Calculations with r2SCAN (VASP) were run on one candidate after the other to find which of 15 crystals of four elements has a band gap of 4.0 eV, with a tolerance of 0.2 eV. Prior to computing the properties, each structure was relaxed with PBE.

For each candidate, the known mean atomic mass is given in the following table.

\begin{tabular}{lrr}
\hline
candidate & structure & mean atomic mass (u) \\
\hline
Ba2SrHf3O9 & Cmmm & 69.45 \\
Sr2HfTiO6 & Pmm2 & 49.76 \\
Na2TaNbO6 & R-3 & 41.58 \\
GeSnTeSe & P4/mmm & 99.48 \\
KScZr2O6 & Amm2 & 36.25 \\
LuAg2RuO4 & C2/m & 69.47 \\
BaAlGaTe4 & I222 & 106.35 \\
Mn3Ga2Co6Sb & P-3m1 & 64.97 \\
CuPbSO & Pmmm & 79.70 \\
CuAgAuSn & F-43m & 121.77 \\
BiSbAs2O10 & P-1 & 45.76 \\
BaCu2SnSe4 & Ama2 & 87.38 \\
Cd3Pb3B2C2 & P-6m2 & 100.45 \\
ScSnSe2I & I-4m2 & 89.70 \\
BaSrTi2O6 & Fm-3m & 41.67 \\
\hline
\end{tabular}

For crystals of four elements, earlier results indicate that the band gap is mostly smaller where the mean atomic mass is higher. This relation was used to choose candidates.

First in line is Cd3Pb3B2C2, yielding 0.0 eV. Since the value falls short, a candidate with a lower mean atomic mass comes next. That is KScZr2O6 (36.25 u), which gives 3.9 eV. Hence this crystal is the one being looked for, and no further candidates need to be examined.